For AlGaBN3 (P3m1), the task is to find the pressure at which the lattice parameter c comes to 7.2208 Å, give or take 0.0050 Å. The runs were done with PBE in VASP 6.6.1. Since the calculations can only be done at 0, 4, 8 and 12 GPa, the question really comes down to which of these settings gets closest.

Starting at 4 GPa, the value is 7.2825 Å. The current result is too high, and pressure usually shortens the lattice parameters. Putting those two together, the next setting to try was 12 GPa. It gave 7.2185 Å. This is close enough to the target of 7.2208 Å, and the search ends after two runs. Exactly 7.2208 Å would lie at about 11.71 GPa, judging by interpolation between the runs.